**Screening films with (110) faces that contain nitrogen by minimum direct gap**

To find a crystal with a minimum direct gap of 0.963 eV (within 0.050 eV) among 10 films with (110) faces that contain nitrogen, I ran PBEsol calculations in VASP, one candidate after another.

From earlier calculations, the mean nearest-neighbour distance of each candidate is as follows:

```
candidate,crystal structure,film,mean nearest-neighbour distance (Å)
InAlN2(110),I-42d,8.3 Å,1.916
GaAlN2(110),P4/mmm,10.4 Å,2.047
ScIn2N3(110),–,"11 Å, Sc at the surface",2.086
YSc4N5(110),C2/m,9.1 Å,2.091
ScAlN2(110),P4/mmm,4.3 Å,2.040
Al2GaN3(110),–,"9 Å, Ga at the surface",1.985
BC2N(110),P222_1,5.1 Å,1.392
YN(110),rock salt,6.9 Å,2.219
YAl2N3(110),Cmc2_1,10.0 Å,1.922
Ti2N2O(110),Cmc2_1,15.4 Å,1.829
```

For films with (110) faces that contain nitrogen, previous results suggest that where the mean nearest-neighbour distance is larger, the minimum direct gap is mostly smaller. I let that guide the search.

First up was GaAlN2(110), at 1.407 eV.

With the result too high, I turned to YN(110), which has a larger mean nearest-neighbour distance (2.219 Å), and obtained 0.976 eV.

This crystal fits the target, so no further candidates needed checking.